For Hf3Te2 (I4/mmm), we look for the share of Hf replaced by Ti at which the lattice parameter c comes to 18.431 Å, allowing 0.010 Å either way. We use rVV10 in the unnamed plane-wave code for each calculation. Only the settings 0, 3.7, 6.67 and 16.67 % can be used for the runs, so we have to pick from this list.

The calculation at 6.67 % comes first and gives 18.402 Å.
We are below the target, and one run is not enough to know the direction. So the next run is at 16.67 %, and it gives 18.261 Å.
Following a straight line through the last two runs, the target should be at about 4.6 %. So we try 3.7 %, the nearest available setting, and get 18.426 Å.
Good, that lies within the tolerance of the target value. The search ends here.